Finding the biaxial strain in the (10-10) plane that gives Al3InO6 (R3) a set density

VASP 6.6.1 calculations with PBE guide the search. The target is a density of 4.88 g/cm³ for Al3InO6 (R3), within 0.01 g/cm³. We vary the biaxial strain in the (10-10) plane. We can run the calculation only at -1.5, -0.75, 0, +0.75 and +1.5 %.

At 0 % the calculation gives 4.98 g/cm³.

Our current result is too high. Because stretching a crystal usually lowers its density, we choose +1.5 % next. That run gives 4.88 g/cm³.

The result is within the tolerance, so no further run is needed.